We have 13 crystals of space group P-3m1 that contain silicon and want one with a Young's modulus of 181 GPa, within 10 GPa. The Young's modulus is calculated for one candidate at a time, with PET-OMat-S using UPET 0.3.1.

The following table shows the formation energy of the candidates, as found in earlier calculations.

```
candidate  formation energy (eV/atom)
Co2IrSi6                        -0.45
Ba2EuSi6                        -0.39
SrTi2Si2                        -0.20
FeCoSi                          -0.42
TaV5Si2C4                       -0.56
TlIr2Si2                         0.02
Ni2RuSi6                        -0.35
Ni7RuSi4                        -0.48
CoPt2Si6                        -0.44
CoPtRuSi6                       -0.40
ZrSi2N3                         -0.58
Nb2SiN3                         -0.68
Cr2Si                           -0.16
```

Among crystals of space group P-3m1 that contain silicon, earlier results show a general pattern: where the formation energy is higher, the Young's modulus is mostly lower. This helps guide the search.

We begin with Co2IrSi6. Its Young's modulus comes out as 143 GPa.

That is too low, so the next candidate should have a lower formation energy: Ni7RuSi4, at -0.48 eV/atom. It gives 175 GPa.

Since the result lies within the tolerance of the target, this is the crystal we were searching for.